The aim is to find, among 11 films that contain sulfur, one with an ionisation energy of 6.280 eV, within 0.070 eV. Candidates are calculated one after another with rev-vdW-DF2 in CP2K 2026.2. Relaxation of the structures was done earlier, using PBE.

Earlier calculations give the band gap for each candidate, as listed below.

<table>
<tr><th>candidate</th><th>crystal structure</th><th>film</th><th>band gap (eV)</th></tr>
<tr><td>Zn3Cd2S5(11-20)</td><td>R3m</td><td>6.0 Å</td><td>2.1</td></tr>
<tr><td>ZnHgS2(11-20)</td><td>P3m1</td><td>8.0 Å</td><td>1.4</td></tr>
<tr><td>TaAgS3(110)</td><td>Cmcm</td><td>9.9 Å</td><td>0.2</td></tr>
<tr><td>Na3AsS4(001)</td><td>P-42_1c</td><td>14.4 Å</td><td>1.6</td></tr>
<tr><td>Ge3TeSeS(010)</td><td>Cm</td><td>8.0 Å</td><td>0.8</td></tr>
<tr><td>ZrHfSO3(010)</td><td>–</td><td>10 Å, S at the surface</td><td>2.3</td></tr>
<tr><td>ScInS3(10-10)</td><td>P6_3/mmc</td><td>3.6 Å</td><td>0.6</td></tr>
<tr><td>ReMoTe2S2(110)</td><td>Imm2</td><td>10.2 Å</td><td>0.2</td></tr>
<tr><td>Cd3TeS2(11-20)</td><td>P-3m1</td><td>8.0 Å</td><td>0.3</td></tr>
<tr><td>AgGaS2(110)</td><td>I-42d</td><td>6.1 Å</td><td>1.8</td></tr>
<tr><td>TlBiSeS(100)</td><td>C2/m</td><td>22.6 Å</td><td>0.6</td></tr>
</table>

For films that contain sulfur, earlier results show that the ionisation energy is mostly higher where the band gap is larger. This helps in choosing which candidate to try.

ZrHfSO3(010) is calculated first. The result is 7.243 eV.

Too high. The search moves to a smaller band gap and takes ZnHgS2(11-20) (1.4 eV). Its result is 6.085 eV.

The last two results, on a straight line, point to a band gap of about 1.6 eV. Among those left, Na3AsS4(001) is closest with 1.6 eV. Its result is 6.064 eV.

The result for Na3AsS4(001) moved away from the target, against the rule of thumb. So the band gap is not all that counts. The search goes on. Since the value is too low, AgGaS2(110) is chosen next for its larger band gap, 1.8 eV. It gives 6.194 eV.

By a linear estimate from the last two results, the target lies near a band gap of 1.9 eV. The closest candidate left is Zn3Cd2S5(11-20) (2.1 eV). It gives 6.263 eV.

This crystal meets the target, which ends the search after five runs.